Which strain along [0001] under uniaxial stress brings CuI (wurtzite) to the wanted volume per atom

I searched for the strain along [0001] under uniaxial stress at which the volume per atom of CuI (wurtzite) is 29.940 Å³, give or take 0.020 Å³, using GFN1-xTB in tblite 0.8.0. Keep in mind that the calculations can only be done at 0, +1, +2 and +3 %.

Starting at 0 %, the calculation gave 29.724 Å³.

With the current value too low, and given that stretching a crystal usually gives it more volume, the sensible next step was +2 %. It produced 29.943 Å³.

That was close enough, so the search ended after two runs.

Interpolating between the runs, exactly 29.940 Å³ would be reached at about +1.97 %.